Crystals that contain carbon: search for a set Young's modulus

The target was a Young's modulus of 85.2 GPa, within 20.0 GPa, among 14 crystals that contain carbon. Each candidate was calculated separately with MACE-MPA-0 in MACE. Values of the volume per atom, taken from earlier calculations, were available for all candidates and are listed below.

```
candidate  structure  volume per atom (Å³)
Ti4In2CN       P-3m1                 14.92
TaSi4C5         Imm2                 11.30
ZrTaCN          P3m1                 11.73
Ta2WCN2         Amm2                 10.69
Si4Ge4PbC       Imm2                 20.97
TiWSiC           R3m                 12.87
Hf2TiWC4        C2/m                 11.29
TaNbVC3         I4mm                 10.70
TiMo3CN3        P3m1                 10.13
ZrTi5C2N2         C2                 12.16
SiSnC2         P-4m2                 13.29
NbGaC2           R3m                 13.53
Ti2RuC      P6_3/mmc                 12.67
GeSnPb8C6      F-43m                 22.91
```

In earlier results for crystals that contain carbon, those with a larger volume per atom had mostly shown a lower Young's modulus. The candidates were selected on this basis.

First, Ti2RuC was calculated, giving 132.6 GPa. The value lay above the target. NbGaC2, with a larger volume per atom of 13.53 Å³, was calculated next and gave 95.0 GPa. With this result, the crystal that had been sought was found after two runs.